Which share of Se replaced by Te gives GaIn5Se6 (single layer) a lattice parameter b of 20.5731 Å, to a tolerance of 0.0800 Å? Runs with PBEsol in VASP settle the question. Only the settings 0, 33.3, 66.7, 83.3 and 100 % may be used for the runs.

The initial run is made at 83.3 % and gives 21.7788 Å. The result lies above the target. To learn which way to go, a second calculation is made at 66.7 %, giving 21.4810 Å.

Drawing a straight line through the two latest results gives roughly 16 %. The run is made at 0 %, the nearest available, and returns 20.5502 Å. This falls within the tolerance of the target, so the search ends.